The search looks among 9 crystals of space group C2/m for one with a shear modulus of 63.6 GPa, within 4.0 GPa. Each candidate is calculated in turn with PET-OMat-S in UPET.

For each candidate, the volume per atom was calculated earlier. These values appear below.

| candidate | volume per atom (Å³) |
|---|---|
| Cu5AuSn6 | 20.2 |
| W3Si4Ge2 | 14.3 |
| Y2Sc3InN6 | 12.8 |
| Ta4Co7Ag | 13.3 |
| Ti4ZnAu | 16.8 |
| ScIn7N8 | 12.9 |
| Hf2Nb4C3 | 14.9 |
| CrWB8 | 8.1 |
| Na2CoSiO4 | 9.9 |

In crystals of space group C2/m, the volume per atom and the shear modulus mostly move in opposite directions, as earlier results show. Those with a larger volume per atom thus tend to have a lower shear modulus. This guided the search.

The search begins with Ti4ZnAu, which gives 47.8 GPa. The value is too low. The search moves to a smaller volume per atom. Hf2Nb4C3, with 14.9 Å³, gives 65.4 GPa. Hf2Nb4C3 meets the target with 65.4 GPa. The search took two runs.